One of 11 films that contain tantalum is to be found whose density of states near the Fermi level is 0.38 states/eV per atom, to within 0.03 states/eV per atom. PBEsol calculations in VASP 6.6.1 treat one candidate at a time. Table: mean nearest-neighbour distance for each candidate, from earlier calculations.

```
candidate        crystal structure                     film  mean nearest-neighbour distance (Å)
Ti2TaMo3(010)                 Cmmm                    6.9 Å                                 2.67
Ta3W3S2O10(100)                  –   10 Å, S at the surface                                 2.04
Ta2Nb2CN3(010)                C2/m                    7.5 Å                                 2.09
TaCu(10-10)                   R-3m                    5.6 Å                                 2.64
TaWSi(010)                    Ima2                    6.0 Å                                 2.50
Ta3CN2(010)                   Amm2                   13.7 Å                                 2.06
TaVO4(100)                    Cmmm                    6.6 Å                                 1.88
ZrTaN(100)                  P4/nmm                    6.2 Å                                 2.09
Ta2WAsN2(10-10)                  –   9 Å, As at the surface                                 2.15
TiTaO4(010)                   Cmmm                    6.7 Å                                 1.94
TaNbMoP3(10-10)                  –  10 Å, Mo at the surface                                 2.45
```

The choice uses a trend from earlier results for films that contain tantalum: where the mean nearest-neighbour distance is larger, the density of states near the Fermi level is mostly higher.

1. Starting with Ta2WAsN2(10-10), the calculation gives 0.42 states/eV per atom.
2. To lower the result, the next crystal has a smaller mean nearest-neighbour distance: Ta2Nb2CN3(010), 2.09 Å, giving 0.64 states/eV per atom.
3. Against the rule of thumb, the result for Ta2Nb2CN3(010) lies further from the target. Mean nearest-neighbour distance alone does not decide the outcome, and the search goes on. Since the value is too high, the next candidate has a smaller mean nearest-neighbour distance: TaVO4(100), with 1.88 Å. Result: 0.32 states/eV per atom.
4. A linear estimate puts the target at a mean nearest-neighbour distance of about 1.92 Å. TiTaO4(010), at 1.94 Å, is the nearest remaining candidate and gives 0.38 states/eV per atom.

This crystal meets the target 0.38 states/eV per atom, and the search ends.